## Tuning the formation energy of Mg2SiGeN4 (Pc) by share of Mg replaced by Zn

Goal: find the share of Mg replaced by Zn at which the formation energy of Mg2SiGeN4 (Pc) equals -0.989 eV/atom to within 0.020 eV/atom. Method: PET-MAD-S 1.6+D3(BJ) calculations in UPET 0.3.1. Only the following settings can be used in a run: 0, 25, 50, 75 and 100 %.

The first run, at 50 %, gives -0.935 eV/atom.

The result is too high, and one point does not give a direction. A second run at 75 % gives -0.829 eV/atom.

The direction was wrong, so the next setting is on the other side: 25 %. It gives -1.037 eV/atom.

Settings 25 % and 50 % bracket the target of -0.989 eV/atom, yet both results lie outside the tolerance, and no setting exists between them. The best available result is therefore -1.037 eV/atom, obtained with 25 %. Drawing a straight line between the two results gives about 37 % as the point where the target would be reached.